I now ask what biaxial strain in the (001) plane brings the volume per atom of MnFe4Co3 (Cmm2) to 11.618 Å³, allowing a tolerance of 0.020 Å³. To find out, I carried out a series of PBE calculations in VASP 6.6.1. The available data are limited to the settings -1.5, -0.75, 0, +0.75 and +1.5 %.

At 0 %, the starting point, the result is 11.400 Å³. The value so far is too low. Since stretching a crystal usually gives it more volume, I move to +1.5 %, which gives 11.619 Å³. This lies within the tolerance of the target, so I end the search here, after two runs. If I interpolate between the runs, the value 11.618 Å³ itself corresponds to about +1.493 %.